## Finding a target effective hole mass among crystals of three elements

It is to be determined which of 13 crystals of three elements reaches an effective hole mass of 0.26 mₑ, with a tolerance of 0.03 mₑ. The calculations are run one candidate at a time in VASP, with r2SCAN.

For reference, band gap is listed below for all candidates, taken from calculations made earlier.

```
candidate        band gap (eV)
Al4SbP3 (Amm2)            0.66
Si5GeN8 (Pm)              4.67
Sc4Al3N7 (C2/m)           0.76
Ga2CdS4 (I-4)             2.74
ZrSnS4 (Pc)               0.68
Al3In5N8 (P3m1)           0.90
Mg2SnF6 (P-62m)           4.37
Mg5ZnSe6 (Cmmm)           1.14
YAl2N3 (C2/c)             2.06
Sc5Al2N7 (C2/m)           0.78
AlB2N3 (I-4m2)            3.83
Hf2GeN4 (P-3m1)           0.80
SrCaO2 (P4/mmm)           3.83
```

The candidates were chosen with the help of a trend seen in earlier results for crystals of three elements: where the band gap is larger, the effective hole mass is mostly larger as well. The first candidate is Sc5Al2N7, for which 0.40 mₑ is obtained. With the result above the target, Al4SbP3 is calculated next, as its band gap of 0.66 eV is smaller. This yields 0.27 mₑ. Since the result lies within the tolerance of the target, the search among the crystals is ended here, after two runs.